Which strain along [100] under uniaxial stress gives La2I3Cl3 (Amm2) the right minimum optical phonon frequency

Here we're looking for the strain along [100] under uniaxial stress that gives La2I3Cl3 (Amm2) a minimum optical phonon frequency of 55.71 cm⁻¹, within 0.30 cm⁻¹. The calculations are done with PBE+D3(BJ) in the unnamed code. Keep in mind that the choices are -1.5, -0.75, 0, +0.75 and +1.5 %. We can't do a run at any other setting.

Our first run is at 0 %, and it comes out at 54.09 cm⁻¹. The value is below the target, but one run doesn't tell us which way to move. At -0.75 % we get 54.87 cm⁻¹. The linear estimate from the last two runs puts the target at about -1.56 %. At -1.5 %, the nearest option, we get 55.65 cm⁻¹. That lands inside the tolerance around the target of 55.71 cm⁻¹, so we stop.